The task: find which of 10 crystals that contain fluorine reaches a maximum zone-centre phonon frequency without LO shift of 314.63 cm⁻¹, within 10.00 cm⁻¹, calculating one candidate at a time with PBE+D3(BJ) in Quantum ESPRESSO. For each candidate, the mean nearest-neighbour distance is known from earlier calculations:

\begin{tabular}{lr}
\hline
candidate & mean nearest-neighbour distance (Å) \\
\hline
Ca2NF (P-3m1) & 2.4298 \\
Na4SrTe2F2 (P4/mmm) & 2.6180 \\
Na4SrS2F2 (P4/mmm) & 2.4577 \\
BiF5 (I4/m) & 2.0236 \\
BaBiS2F (P4/nmm) & 2.6352 \\
Na2MgF4 (I4/mmm) & 2.0249 \\
CsF (rock salt) & 3.0217 \\
MgF2 (CdI2 type) & 2.0199 \\
BiTeF (P6\_3mc) & 2.7047 \\
Na4SrSe2F2 (P4/mmm) & 2.5137 \\
\hline
\end{tabular}

For crystals that contain fluorine, earlier results link a larger mean nearest-neighbour distance to lower values of maximum zone-centre phonon frequency without LO shift in most cases, which guides the choice of candidate.

First comes BiF5, which gives 559.18 cm⁻¹.

This is more than the target, which points toward a larger mean nearest-neighbour distance. Na4SrSe2F2, with 2.5137 Å, gives 281.82 cm⁻¹.

Through the last two results, a straight line meets the target near a mean nearest-neighbour distance of 2.4557 Å. Na4SrS2F2, with 2.4577 Å, is closest of those left and gives 320.26 cm⁻¹.

The search therefore ends here with the crystal sought.